This search covers 11 crystals of the CsCl type. The goal is a lattice parameter a of 2.83 Å, within 0.04 Å. Each candidate is calculated in turn with PBE+D3(BJ) in VASP 6.6.1. The mean atomic masses of all candidates are known in advance. They are shown below.

| candidate | mean atomic mass (u) |
|---|---|
| CsI | 129.91 |
| MgRh | 63.61 |
| ZnAu | 131.18 |
| GaCo | 64.33 |
| VMn | 52.94 |
| NiO | 37.35 |
| TlCl | 119.91 |
| TaTe | 154.27 |
| TiNi | 53.28 |
| SnSe | 98.84 |
| PbTe | 167.40 |

Among crystals of the CsCl type, a higher mean atomic mass usually goes with a larger lattice parameter a. The search uses this to pick the next candidate.

First, SnSe is calculated. It gives 3.63 Å. This is too high. So a crystal with a lower mean atomic mass is next: NiO, with 37.35 u. It gives 2.57 Å. A straight line through the last two results puts the target at a mean atomic mass of about 52.43 u. Of the crystals left, VMn comes nearest, with 52.94 u. It gives 2.84 Å. The search is complete after three runs. This crystal meets the target.